Selecting among crystals that contain calcium by band gap

The search looks among 13 crystals that contain calcium for one with a band gap of 3.933 eV, within 0.200 eV. Candidates are calculated one by one with PBE+D3 in Quantum ESPRESSO 7.5.

Below is the volume per atom of each candidate, taken from earlier calculations.

| candidate | structure | volume per atom (Å³) |
|---|---|---|
| Ca3PCl3 | Pm-3m | 25.883 |
| CaCd2As2 | P-3m1 | 23.796 |
| Ca2SiCO6 | R32 | 13.285 |
| CaHBr | P4/nmm | 19.592 |
| CaLa | P4/mmm | 37.674 |
| CaS | rock salt | 22.756 |
| CaSe | rock salt | 25.780 |
| Ca3PN | Pm-3m | 20.453 |
| CaLa | P4/nmm | 38.031 |
| RbCaInP2 | P-4m2 | 33.548 |
| K2CaC2O6 | R-3m | 14.105 |
| CaCO3 | R-3c | 12.469 |
| CaTe | rock salt | 31.773 |

Earlier results for crystals that contain calcium show that those with a larger volume per atom mostly have a smaller band gap. This trend guided the choice of candidates.

First, CaS is calculated: 2.332 eV. This is too low, so a crystal with a smaller volume per atom is next: K2CaC2O6, at 14.105 Å³. It gives 4.485 eV. The result exceeds the target. CaHBr, whose volume per atom is larger at 19.592 Å³, follows and gives 3.994 eV. This is the crystal that was looked for, and the search ends.